**The biaxial strain in its plane at which ZrHfS4 (single layer) reaches a target electron affinity**

The question here is which biaxial strain in its plane sets the electron affinity of ZrHfS4 (single layer) to 5.082 eV, within 0.010 eV, and we answer it with MS2 calculations in GPAW. We use crystal structures that were relaxed beforehand with r2SCAN. The available settings are 0, +1.5, +3 and +6 %, and no others.

A first calculation at +6 % gives 4.934 eV.
A first result below the target at the outermost setting leaves only one direction open. The search therefore turns to +1.5 % and finds 5.107 eV.
Between +1.5 % and +6 % the result passes the target, so we run at +3 % next. This gives 5.038 eV.
The search ends without a match. Between +1.5 % and +3 % the results pass 5.082 eV, but neither is close enough. The best of them is +1.5 %, which gives 5.107 eV. Interpolating linearly between the two results gives roughly +2.0 % for the target.